The objective is to find, among 12 crystals that contain zirconium, a crystal whose minimum direct gap is 0.898 eV within 0.100 eV. Each candidate is calculated separately with r2SCAN+D3(BJ) in VASP.

For each candidate, the mean nearest-neighbour distance is already known from previous calculations and is listed below.

```
candidate	structure	mean nearest-neighbour distance (Å)
ZrHf3Se3S5	Pm	2.5679
ZrO2	R-3m	2.1437
Zr2HfSnSe8	Cm	2.6699
Zr3Se2S4	P-1	2.5878
ZrS2	CdI2 type	2.5622
ZrS2	P6_3mc	2.5625
ZrSn2Se3S3	Cm	2.6011
ZrTiSe2S2	P3m1	2.5352
Zr4Se5S3	Cm	2.5953
NaZr2HO5	Cm	1.8135
Zr4TeSe4S3	Cm	2.6321
ZrHfSe3S	Cm	2.6065
```

Within crystals that contain zirconium, earlier results show a smaller minimum direct gap for most of those with a larger mean nearest-neighbour distance. This serves as a guide in choosing among the candidates. For ZrSn2Se3S3, the first candidate, the calculated minimum direct gap is 1.023 eV. To lower the result, the next crystal has a larger mean nearest-neighbour distance: Zr4TeSe4S3, at 2.6321 Å. Its calculation gives 0.284 eV. To raise the result, the next crystal has a smaller mean nearest-neighbour distance: ZrHfSe3S, at 2.6065 Å. Its calculation gives 0.787 eV. After three runs, no untried candidate lies within the expected range of mean nearest-neighbour distance, which runs from 2.6011 Å to 2.6065 Å. The nearest value recorded was 0.787 eV, for ZrHfSe3S. The search therefore ends here without a result.